Finding the biaxial strain in the (110) plane at which TiNbCo4 (F-43m) reaches a target density of states near the Fermi level

Using revPBE in GPAW, I look for the biaxial strain in the (110) plane at which TiNbCo4 (F-43m) reaches a density of states near the Fermi level of 1.484 states/eV per atom, within 0.006 states/eV per atom. The geometries come from an earlier relaxation with PBEsol. The settings I can compute are limited to -3, -1.5, 0, +1.5 and +3 %.

Run one, at 0 %: 1.502 states/eV per atom. Too high so far. I probe +1.5 % to see which way the value moves, and obtain 1.547 states/eV per atom.

Since the last step went the wrong way, the next run is at -1.5 %. The result is 1.474 states/eV per atom. I stop here without a hit. The target, 1.484 states/eV per atom, falls between the results for the adjacent settings -1.5 % and 0 %, and neither result is close enough. I record -1.5 % as the closest, with 1.474 states/eV per atom, and a linear estimate of about -1.0 % for the point where 1.484 states/eV per atom would be reached.